Target: a density of 1.1 g/cm³, within 0.2 g/cm³. Candidates: 9 crystals of space group P6_3mc. Each is calculated in turn with r2SCAN+D4 in the unnamed plane-wave code.

For every candidate the mean atomic mass is known in advance:

```
candidate  mean atomic mass (u)
SiC                          20
AsH4F                        16
H4NF                          6
CdSe                         96
ZnS                          49
GaInSe2                      86
MgSe                         52
ZnSe                         72
GaInS2                       62
```

Earlier results for crystals of space group P6_3mc suggest that a higher mean atomic mass usually comes with a higher density. The search uses this.

1. Starting with MgSe gives 3.3 g/cm³.
2. Too high. Next comes AsH4F, with a lower mean atomic mass of 16 u. Result: 1.0 g/cm³.

This crystal meets the target of 1.1 g/cm³, and the search ends after two runs.